Among 11 crystals that contain arsenic, we looked for a band gap of 0.54 eV, within 0.06 eV. The band gap was computed with r2SCAN in GPAW for one candidate at a time. The table lists the mean atomic mass of each candidate, which was already known.

| candidate | structure | mean atomic mass (u) |
|---|---|---|
| Ga3AlAs4 | P-43m | 67.0 |
| Al3GaIn2Sb2As4 | C2 | 77.0 |
| Cu3AsSe4 | Pc | 72.7 |
| Cu8SbAs3 | Amm2 | 71.2 |
| AlIn3As4 | Amm2 | 83.9 |
| Al2BiAs | P-4m2 | 84.5 |
| CaIr2As2 | I4/mmm | 114.9 |
| WAs | wurtzite | 129.4 |
| AlGa2As3 | Pm | 65.2 |
| Al4AsP3 | R3m | 34.5 |
| In2B2Sb3As | Pmm2 | 86.4 |

Earlier results for crystals that contain arsenic show that those with a higher mean atomic mass mostly have a smaller band gap. We used this to guide the choice.

The first candidate is Al4AsP3. Its band gap is 1.67 eV.

The result exceeds the target. Al3GaIn2Sb2As4, with its higher mean atomic mass of 77.0 u, gives 0.74 eV.

The linear estimate for the mean atomic mass is 86.1 u. Among those left, In2B2Sb3As is closest, at 86.4 u. Its value is 0.00 eV.

A straight line through the last two results puts the target at a mean atomic mass of about 79.5 u. Of the remaining candidates, AlIn3As4 comes nearest (83.9 u). It gives 0.56 eV.

It is therefore the crystal we were looking for. The search took four runs.